## Selecting from crystals that contain sodium by band gap

Which of 13 crystals that contain sodium has a band gap of 2.185 eV, within 0.090 eV? The band gap is calculated for one candidate at a time with PBE in GPAW.

Known values of formation energy, from earlier calculations, are collected in the table below for all candidates.

```
candidate    structure  formation energy (eV/atom)
KNaTa2O6        P4/mmm                      −2.630
NaIn             Fd-3m                      −0.159
Na3Li4AgSe4      P-43m                      −0.992
NaLaZr2O6           Cm                      −3.167
Na2Au2GePb          Cm                      −0.288
KNa2SbBr6         P4/m                      −1.179
NaGaBiI         P6_3mc                      −0.025
Na2Al2SiGe        P4mm                      −0.147
CsNaAu2         P4/mmm                      −0.259
Na4SeO5            P-1                      −1.289
NaLiTe          P4/nmm                      −1.000
NaLi4Ag3Se4      P-43m                      −0.769
NaFeF3            Cmcm                      −2.220
```

In earlier results for crystals that contain sodium, those with a higher formation energy were mostly the ones with a smaller band gap. This is used to pick the next candidate.

The search begins with Na3Li4AgSe4, which gives 1.796 eV. Too low. Moving to a lower formation energy, the next choice is Na4SeO5 (−1.289 eV/atom), which yields 1.253 eV. The result for Na4SeO5 moved away from the target, against the rule of thumb, so the formation energy is not all that counts. The search continues. With the value below the target, NaFeF3 is tried next for its lower formation energy of −2.220 eV/atom. The result is 0.166 eV. With NaFeF3, the result moved away from the target, so factors other than the formation energy play a part. The search goes on. The next candidate, NaLaZr2O6, has a lower formation energy (−3.167 eV/atom), as the last result was too low. It gives 3.472 eV. A straight line through the last two results puts the target at a formation energy of about −2.798 eV/atom. Of the candidates left, KNaTa2O6 comes nearest (−2.630 eV/atom), and it gives 2.192 eV. With this crystal found, the search is complete after five runs.